**Finding the strain along [100] under uniaxial stress that gives ScTaO4 (I-4m2) its wanted uniaxial stress**

We ask at which strain along [100] under uniaxial stress the uniaxial stress of ScTaO4 (I-4m2) reaches -9.9 GPa, within 0.9 GPa, and answer this with calculations using r2SCAN in VASP. We restrict the runs to -3, -1.5, +1.5 and +3 %, and no intermediate settings are computed.

The first run, at +3 %, gives 9.1 GPa. The current result is too high, and more stretching needs more tensile stress. The next run therefore uses -1.5 % and yields -4.9 GPa. The two most recent runs define a straight line that meets the target at about -3.1 %. The run at -3 %, the nearest available setting, gives -9.8 GPa. With this result inside the tolerance, the search concludes.